# Searching crystals that contain phosphorus for a wanted value of estimated Vickers hardness

The target was an estimated Vickers hardness of 6.07 GPa, with a tolerance of 0.20 GPa, and the candidates were 9 crystals that contain phosphorus. Each run used PBEsol in VASP and covered a single candidate.

Each candidate's formation energy had been calculated earlier. The values were as follows.

```
candidate   structure  formation energy (eV/atom)
Al5Sb3AsP          Cm                       −0.23
In5As2P3          R3m                       −0.19
Al2BP3           P3m1                       −0.28
AlGaPN         Pmn2_1                       −0.47
GaInP2           P3m1                       −0.26
AlGa4As2P3        R3m                       −0.39
AlIn2Sb2P       I-4m2                       −0.10
Al5As2P3        I-4m2                       −0.51
Al3Sb2P          Imm2                       −0.23
```

Among crystals that contain phosphorus, earlier results showed that the estimated Vickers hardness was mostly lower where the formation energy was higher. The search followed this trend. We began with Al2BP3 and obtained 8.30 GPa. Since the last result was too high, a candidate with a higher formation energy was taken. For In5As2P3 (−0.19 eV/atom), 4.50 GPa was obtained. The last value fell short of the target, so GaInP2, with its lower formation energy of −0.26 eV/atom, was calculated next, giving 5.95 GPa. This crystal fell within the tolerance, so the search was complete after three runs.